How the share of Li replaced by Na controls the volume per atom of Li4VInO6 (Cm)

For Li4VInO6 (Cm), where does the volume per atom hit 15.128 Å³, to within 0.070 Å³, as we vary the share of Li replaced by Na? We find out with PBE+U in SIESTA. Now, runs can be done at 0, 25, 50, 75 and 100 %, but not at any other setting.

First we try 75 %. That gives 15.287 Å³. Too high, but one run alone doesn't show the direction, so we try 25 % next and get 12.899 Å³. So the target lies between the results at 25 % and 75 %, and the next run goes at 50 %, in between. It gives 15.111 Å³. So we have hit the target of 15.128 Å³ within the tolerance, and it took three runs in total.